### Searching crystals that contain bromine for a desired bulk modulus

The question here is which of 11 crystals that contain bromine has a bulk modulus of 24.4 GPa to within 3.0 GPa. We calculate the bulk modulus candidate by candidate with LDA, using SIESTA 5.4.2.

The following table collects the mean nearest-neighbour distance for each candidate, as obtained in earlier calculations.

```
candidate           mean nearest-neighbour distance (Å)
Mg2BrCl3 (P3m1)                                   2.519
MgBr2 (R-3m)                                      2.652
Ba2LiBrO6 (Fm-3m)                                 2.057
KBa2BrO6 (Fm-3m)                                  2.089
KMgHBr2 (Pmmm)                                    2.501
LiCuBrCl (Pm)                                     2.318
Mg4AsBr5 (P-62m)                                  2.591
Zn2PBr (P3m1)                                     2.341
Li3BrCl2 (I4/mmm)                                 2.482
Zn2SbBr (R3m)                                     2.574
Li6BrClO2 (P4/mmm)                                2.076
```

Earlier results for crystals that contain bromine show that those with a larger mean nearest-neighbour distance mostly have a lower bulk modulus, and we use this to guide the choice among them.

First in line is KBa2BrO6. Its bulk modulus is 97.5 GPa. The value lies above the target, so we move to MgBr2, whose larger mean nearest-neighbour distance of 2.652 Å should help. It gives 24.8 GPa. We find 24.8 GPa for MgBr2, which is within tolerance, so the search stops after two runs.